Screening tin-doped crystals for a target substitution energy

The question here is which of 8 tin-doped crystals has a substitution energy of 1.05 eV, to within 0.10 eV. I calculated the substitution energy of the candidates one after another with r2SCAN, using VASP. The following table gives the previously calculated distance to the site's neighbours for each candidate.

```
candidate,crystal structure,defect,mean distance to neighbours (Å)
AlGeP,P3m1,"Sn-doped, cell of 24 atoms",2.564
FeSi,CsCl type,"Sn-doped, cell of 32 atoms",2.467
Ga2Au,antifluorite,"Sn-doped, cell of 24 atoms",2.732
HgTe,zinc blende,"Sn-doped, cell of 32 atoms",2.717
Mg2Ge,antifluorite,"Sn-doped, cell of 48 atoms",2.847
Zr2TaNb5N5,Pmm2,"Sn-doped, cell of 26 atoms",2.335
AlInSbP,P3m1,"Sn-doped, cell of 36 atoms",2.708
Ga2Te5,I4/m,"Sn-doped, cell of 28 atoms",2.907
```

The choice of candidates was guided by earlier results for tin-doped crystals, in which a larger distance to the site's neighbours was mostly accompanied by a lower substitution energy.

1. I started the search with Sn-doped FeSi, whose substitution energy came out as 3.30 eV.
2. This is too high, so I turned to a crystal with a larger distance to the site's neighbours: Sn-doped Ga2Au, whose distance to the site's neighbours is 2.732 Å. It gave 0.33 eV.
3. A linear estimate from the last two results places the target near a distance to the site's neighbours of 2.668 Å. The nearest remaining candidate is Sn-doped AlInSbP, with 2.708 Å, which gave 1.03 eV.

The crystal thus meets the criterion, and the search was complete after three runs.